Which of 13 crystals of space group R3 has a band gap of 2.0 eV, within 0.2 eV? The band gap is calculated with rSCAN in GPAW, one candidate at a time. All structures used here had first been relaxed with PBEsol. The candidates are listed below together with their known mean atomic masses.

```
candidate   mean atomic mass (u)
ScAlGaBiO6                    45
Li2TaNbO6                     38
ScAlIn2O6                     40
ZnCdSiGeO6                    37
GaIn2BiO6                     60
Fe4Si3Ge                      48
ScAl2BiO6                     40
KLiTa2O6                      50
Fe2BiSbO6                     54
Sc2GaInO6                     37
Li2GeTeO6                     31
ScAl2InO6                     31
ScGa2InO6                     40
```

Since earlier results for crystals of space group R3 show that those with a higher mean atomic mass mostly have a smaller band gap, the mean atomic mass of each candidate offered a guide to where its band gap would lie. The search starts with KLiTa2O6, which gives a band gap of 5.1 eV. With the value too high, a candidate with a higher mean atomic mass follows. GaIn2BiO6, whose mean atomic mass is 60 u, gives 2.1 eV. The search ends here, as this crystal is the one that was looked for.